For Ba2SrTi3O9 (Pm), we seek the biaxial strain in the (001) plane that brings the volume per atom to 12.584 Å³, allowing a deviation of 0.020 Å³. The values come from UPET calculations with PET-MAD-S 1.6. Calculations are available at -1.6, -0.8, 0, +0.8 and +1.6 % and at no other settings.

A first calculation is made at 0 % and returns 12.648 Å³. So far the result is too high. It is known that stretching a crystal usually gives it more volume, and this points the search toward −0.8 %. The value there is 12.572 Å³. The target of 12.584 Å³ is thereby met within the tolerance, after two runs in all.